Finding the share of Ge replaced by Si that gives MgGeN2 (Pna2_1) the formation energy we want

The question here is at which share of Ge replaced by Si the formation energy of MgGeN2 (Pna2_1) reaches −1.486 eV/atom, within 0.030 eV/atom. We'll answer it with LDA calculations in GPAW 26.7.0. The runs are limited to 0, 25, 50, 75 and 100 %, with nothing in between.

The first run, at 25 %, gives −1.011 eV/atom. We're over the target. To see which way things go, we try 50 %, and that gives −1.164 eV/atom.

Right direction, not enough. Next we try 100 %, further along, and get −1.472 eV/atom. So we're within the tolerance, and that ends the search.